TiSiO4 (P2): setting the transverse strain with the strain along [001] under uniaxial stress

At what strain along [001] under uniaxial stress does the transverse strain of TiSiO4 (P2) come to -0.3 %, within 0.1 %? Calculations with rigid-ion Morse in LAMMPS answer this. The available settings are limited to -3, -1.5, +1.5 and +3 %.

We start at -1.5 % and get 0.2 %. Our current value is too high, and a crystal that is stretched in one direction usually shrinks across it. The search therefore moves to +3 %, which gives -0.7 %. A linear estimate from the last two runs points to about +1.0 %. The nearest setting we can use is +1.5 %, and it gives -0.3 %. The result falls within the tolerance, so the search is finished after three runs.

The following table gathers every run described so far, listed in the order they were made.

```
strain (%)  transverse strain (%)
-1.5                          0.2
3                            -0.7
1.5                          -0.3
```